The biaxial strain in the (11-20) plane required for a chosen density in Sc3GaCu2O8 (R-3m)

The problem is to find the biaxial strain in the (11-20) plane at which the density of Sc3GaCu2O8 (R-3m) reaches 4.47 g/cm³, within 0.01 g/cm³. Calculations with PBE in the unnamed plane-wave code are used to answer it. Calculations are available only at the following settings: -3, -1.5, 0, +1.5 and +3 %.

A first calculation at 0 % gives a value of 4.61 g/cm³. Because stretching a crystal usually lowers its density, a result that is too high tells us on which side of the current setting to look. The next run uses +1.5 % and yields 4.55 g/cm³. A straight line through the last two runs reaches the target at about +3.5 %. The nearest available setting is +3 %, which gives 4.47 g/cm³. This agrees with the target within the tolerance, and the search concludes.